Calculations with MACE-MPA-0 in MACE were performed for one candidate at a time, in order to identify among 10 crystals that contain antimony one whose shear modulus is 23 GPa, within 2 GPa.

Earlier calculations have provided the mean nearest-neighbour distance for each candidate. These values are given below.

| candidate | mean nearest-neighbour distance (Å) |
|---|---|
| B4SbAsP2 (Cm) | 2.03 |
| K2NbSbO6 (Fm-3m) | 2.18 |
| AlGaInSb2As (C222) | 2.77 |
| AlGa2InSb4 (Pm) | 2.70 |
| Ba3SrSb2 (Immm) | 3.56 |
| Al2SbP (Cm) | 2.45 |
| Li6SbAs (Amm2) | 2.60 |
| MgGa2Sb2 (R-3m) | 2.72 |
| Ta2SbAsO8 (P1) | 1.92 |
| Mn2CoCuSb2 (P-4m2) | 2.55 |

For crystals that contain antimony, earlier results indicate that the shear modulus is mostly lower where the mean nearest-neighbour distance is larger. This was taken into account when the candidates were chosen.

The first candidate is B4SbAsP2, whose shear modulus was calculated as 68 GPa. Too high a result led to the choice of a crystal with a larger mean nearest-neighbour distance, namely MgGa2Sb2 (2.72 Å), which yielded 15 GPa. A straight line through the last two results places the target at a mean nearest-neighbour distance of about 2.62 Å. Of the remaining candidates, Li6SbAs comes nearest (2.60 Å), and it gave 28 GPa. The two most recent results, joined by a straight line, point to a mean nearest-neighbour distance of roughly 2.65 Å. AlGa2InSb4, with 2.70 Å, is the nearest remaining candidate, and its calculation gave 23 GPa. With this, the sought crystal was found after four runs in total.